Among 11 crystals that contain platinum, a crystal with a maximum atomic spin moment within 0.2 μB of 1.4 μB is sought. Each candidate is calculated in turn with PBE, using CP2K.

Values of the volume per atom for all candidates were available from earlier calculations and are collected below.

```
candidate,structure,volume per atom (Å³)
FePt,P4/mmm,14.117
MnPt,P4/mmm,14.752
NiPt2RuSi4,Pm,14.278
FePt,CsCl type,14.385
PtIrO4,Cmmm,11.107
FePtB,Fmmm,11.177
MnFe2Pt,I4/mmm,13.549
MnPtAs,half-Heusler,18.252
MnGaPt,half-Heusler,18.130
Fe2PdPt,P4/mmm,14.041
MnPt3,Cu3Au type,15.191
```

The choice is guided by earlier results for crystals that contain platinum, in which a larger volume per atom mostly coincides with a larger maximum atomic spin moment.

Starting with MnPt, the result is 4.1 μB. Being above the target, this calls for a smaller volume per atom. PtIrO4, at 11.107 Å³, gives 0.2 μB. The result falls short of the target. The next candidate therefore has a larger volume per atom: MnFe2Pt (13.549 Å³), which gives 3.6 μB. Joining the last two results by a straight line gives about 11.969 Å³ as the volume per atom for the target. FePtB, with 11.177 Å³, is nearest among those left and gives 2.7 μB. For the target of 1.4 μB, the computed values and the search rule place the required volume per atom between 11.107 Å³ and 11.177 Å³. No remaining candidate has volume per atom in this range, so the search was stopped after four runs. The nearest value obtained was 0.2 μB, for PtIrO4.